**A target bulk modulus among crystals that contain magnesium**

Which of 8 crystals that contain magnesium has a bulk modulus of 142.7 GPa, within 3.0 GPa? We calculate the bulk modulus for one candidate at a time with PET-OMat-S in UPET 0.3.1.

From earlier calculations, the mean nearest-neighbour distance of each candidate is already known, and the table below lists these values.

| candidate | mean nearest-neighbour distance (Å) |
|---|---|
| MgAg (CsCl type) | 2.887 |
| Mg4OsN4 (P-43m) | 2.089 |
| Mg2HgTe2Se (I-4m2) | 2.733 |
| Mg4CdCoO6 (P-3m1) | 2.154 |
| MgNi2AgGe2 (Pmn2_1) | 2.507 |
| Mg2SnO4 (spinel) | 2.025 |
| MgZnSiGeN4 (P1) | 1.860 |
| MgCuSeS (Pmm2) | 2.360 |

Within crystals that contain magnesium, earlier results show the mean nearest-neighbour distances and bulk moduli mostly moving in opposite directions, with a larger mean nearest-neighbour distance usually meaning a lower bulk modulus. This is what guides our choice.

Starting with MgZnSiGeN4, we get 166.0 GPa.

The value is too high. Mg2SnO4 has a larger mean nearest-neighbour distance, namely 2.025 Å, so it comes next, giving 143.4 GPa.

Its value matches the target of 142.7 GPa within the tolerance, so this is the crystal the search was meant to find.